Among 9 films that contain molybdenum, a surface energy of 2.01 J/m², within 0.04 J/m², is sought. Each candidate is calculated in turn with PBE in Quantum ESPRESSO.

Values of the mean nearest-neighbour distance, taken from earlier calculations, are listed for all candidates.

| candidate | crystal structure | film | mean nearest-neighbour distance (Å) |
|---|---|---|---|
| WMo3N2(010) | Imm2 | 4.2 Å | 2.102 |
| WMoSi4(010) | Pmmn | 7.9 Å | 2.546 |
| NbPd2MoSi2(100) | Pmn2_1 | 3.7 Å | 2.446 |
| NbMoCN(11-20) | P6_3mc | 4.4 Å | 2.069 |
| W5Mo(010) | Cmmm | 6.8 Å | 2.698 |
| W2MoSi6(001) | Immm | 14.5 Å | 2.586 |
| Sr2RuMoO6(100) | I4/m | 5.6 Å | 1.973 |
| PtMo(100) | Pmma | 9.0 Å | 2.673 |
| MnMo(100) | Cmmm | 6.2 Å | 2.540 |

Among films that contain molybdenum, those with a larger mean nearest-neighbour distance have mostly had a higher surface energy in earlier results, and the search uses this. The first candidate is W2MoSi6(001), with a surface energy of 2.69 J/m². This is too high, so the next candidate has a smaller mean nearest-neighbour distance: NbPd2MoSi2(100), with 2.446 Å. It gives 1.94 J/m². The last two results, joined by a straight line, suggest a mean nearest-neighbour distance of about 2.459 Å. The nearest candidate still available is MnMo(100) at 2.540 Å. It gives 2.52 J/m². No crystal met the search. The wanted mean nearest-neighbour distance, inferred from the results and the rule guiding the search, lies between 2.446 Å and 2.540 Å. No remaining candidate has a value in that range. The result nearest to it was NbPd2MoSi2(100)'s, 1.94 J/m².